Here the question is which of 11 crystals of four elements reaches an effective hole mass of 1.254 mₑ, within 0.040 mₑ. We answer it by calculating one candidate after another with r2SCAN in the unnamed code. Before these calculations, the crystal structures had been relaxed with PBE. The table below collects the band gap of every candidate, taken from earlier calculations.

```
candidate,band gap (eV)
Li4CuAgAs2 (R3m),0.3
YScAl2O6 (P4/mmm),2.2
ZnAl6SiN8 (Pm),3.9
Cd3Hg2SeS4 (R3m),0.4
Sc3AlGa2N6 (Cm),2.9
BaCdSeO (Pm),0.7
MgZnCd4O6 (P3m1),0.5
Zn3CdHgSe5 (Imm2),0.8
ScAgSO (I-4m2),0.6
Lu4NbAlO10 (Cc),3.9
Sc3GaInN5 (Cm),1.9
```

Earlier results indicate that, within crystals of four elements, the effective hole mass is mostly larger where the band gap is larger. This trend guides the selection.

The first candidate is MgZnCd4O6, and its effective hole mass is 0.422 mₑ.

To raise the result, the next candidate is Sc3GaInN5, whose band gap of 1.9 eV is larger. It gives 0.480 mₑ.

The result falls short of the target. We turn to a crystal with a larger band gap, Sc3AlGa2N6 with 2.9 eV, and obtain 0.852 mₑ.

That is too low, so the next candidate has a larger band gap: ZnAl6SiN8, at 3.9 eV. It gives 1.230 mₑ.

The search therefore ends with this crystal, after four runs.